**Setting biaxial strain in the (11-20) plane to reach a given density in ZnCdO2 (R3m)**

Target: density of ZnCdO2 (R3m) at 5.933 g/cm³ ± 0.005 g/cm³. Variable: biaxial strain in the (11-20) plane. Method PBE, program VASP 6.6.1. Runs are available only at -1, -0.5, 0, +0.5 and +1 %.

At -0.5 %: 5.988 g/cm³. +0.5 % was chosen next because stretching a crystal usually lowers its density and the value so far is too high. It gives 5.936 g/cm³. This is within the tolerance around the target of 5.933 g/cm³, so the search ends here after two runs.